## Which share of S replaced by Se gives SnS2 (I-42d) the wanted volume per atom

Using PET-MAD-S 1.6 in UPET, I searched for the share of S replaced by Se at which SnS2 (I-42d) has a volume per atom of 31.33 Å³, to within 0.08 Å³. The available runs cover 0, 25, 62.5, 87.5 and 100 % and nothing in between.

I start at 25 % and get 29.05 Å³.

That is too low, and one run does not tell me which way to go, so I try 62.5 % next. It gives 30.32 Å³.

The linear estimate from the last two points is 92 %. I take 87.5 % as the nearest available setting. It gives 31.16 Å³.

Since the last step fell short, I continue to 100 % and get 31.57 Å³.

The search ends without a match. The target, 31.33 Å³, falls between the results for the neighbouring settings 87.5 % and 100 %, and neither of them is close enough. I list 87.5 % as the nearest, with 31.16 Å³. Interpolating linearly between the two, I would expect the target at about 93 %.